In this section I try to find which of 9 point defects in crystals that contain oxygen has a substitution energy of 7.6 eV to within 0.1 eV, calculating the substitution energy of one candidate after another with PBEsol in the unnamed code.

The table below gives the change in volume per atom for each candidate, taken from earlier calculations.

```
candidate,crystal structure,defect,change in volume (%)
GaAgO2,R-3m,"Pb-doped, cell of 52 atoms",3.023
Sr3Al2O6,I4/mmm,"P-doped, cell of 44 atoms",4.206
HfTiO4,P2_1/m,"N-doped, cell of 48 atoms",0.272
Li2FeCoO4,R-3m,"Zn-doped, cell of 32 atoms",3.085
CsOs2O6,Fd-3m,"C-doped, cell of 36 atoms",0.649
MgTi2O5,Cmcm,"In-doped, cell of 48 atoms",1.601
Al2NiO4,spinel,"Sn-doped, cell of 56 atoms",2.010
In2Si2O7,Fd-3m,"Sb-doped, cell of 44 atoms",4.194
Nb2Cu3O8,P-1,"Ti-doped, cell of 26 atoms",-1.733
```

Previous results for point defects in crystals that contain oxygen reveal a tendency for a larger change in volume per atom to accompany a higher substitution energy, and the candidates were chosen with this in mind.

The first candidate is In-doped MgTi2O5, whose substitution energy comes out as 3.8 eV. This is too low, so the next candidate should have a larger change in volume per atom: P-doped Sr3Al2O6, with a change in volume per atom of 4.206 %, which gives 7.6 eV. As this falls within the allowed deviation from 7.6 eV, this crystal is the one that was sought, and the search stopped here.